Search among 12 crystals of space group R3m for an estimated Vickers hardness of 6.2 GPa, within 0.2 GPa. Each candidate is calculated separately with PBE, using the unnamed code. The following table lists the bulk modulus of each candidate, known from earlier calculations.

| candidate | bulk modulus (GPa) |
|---|---|
| In2AsP | 54 |
| In2SbAs | 41 |
| AlGa2In2Sb5 | 41 |
| SiC | 213 |
| InAlSb2 | 42 |
| Ga2AsP | 68 |
| GaInSb2 | 39 |
| Al2Ga3As4P | 66 |
| Ga2SbAs | 51 |
| Al2SbAs | 56 |
| GaAlAs2 | 64 |
| GaAlP2 | 80 |

Earlier results for crystals of space group R3m show that those with a higher bulk modulus mostly have a higher estimated Vickers hardness. This guides the choice of the next candidate.

1. For GaAlP2, the first candidate, the calculated estimated Vickers hardness is 7.4 GPa.
2. Too high, so a lower bulk modulus is chosen: Ga2AsP, at 68 GPa. Result: 6.9 GPa.
3. A line through the last two points meets the target at a bulk modulus of about 51 GPa. Ga2SbAs, with 51 GPa, lies closest and yields 4.9 GPa.
4. From the last two results, a straight line places the target near a bulk modulus of 62 GPa. Nearest among those left: GaAlAs2 (64 GPa). Result: 6.1 GPa.

The result is within the tolerance, so this is the crystal that was looked for.